## Candidates among crystals that contain boron for a chosen electronic permittivity

Which of 9 crystals that contain boron has an electronic permittivity of 4.63, to within 0.10? Each candidate is calculated in turn with LDA in Quantum ESPRESSO. All structures used here had previously been relaxed with PBEsol.

Earlier calculations give the following band gap for the candidates:

\begin{tabular}{lr}
\hline
candidate & band gap (eV) \\
\hline
GaBN2 (P3m1) & 3.4 \\
AlBN2 (Pmc2\_1) & 4.0 \\
LiBO2 (I-42d) & 7.0 \\
BP (zinc blende) & 1.2 \\
BaTiB2O6 (R-3) & 2.6 \\
AlBPN (R3m) & 0.7 \\
AlBN2 (R3m) & 3.0 \\
GaBN2 (R3m) & 2.8 \\
ScB3N4 (P3m1) & 1.4 \\
\hline
\end{tabular}

In earlier results for crystals that contain boron, those with a larger band gap have mostly had a lower electronic permittivity. This trend, which holds for crystals that contain boron, is used to guide the choice.

The search starts with GaBN2 (P3m1), which gives 5.41.

The value is above the target. The next candidate has a larger band gap: AlBN2 (Pmc2_1), at 4.0 eV, which gives 4.79.

The result exceeds the target, so a crystal with a larger band gap is needed. LiBO2, with 7.0 eV, gives 2.96.

Search closed after three runs. On the evidence gathered, the wanted band gap should lie between 4.0 eV and 7.0 eV. None of the candidates not yet calculated falls in that window. Of those calculated, AlBN2 (Pmc2_1) came nearest, at 4.79.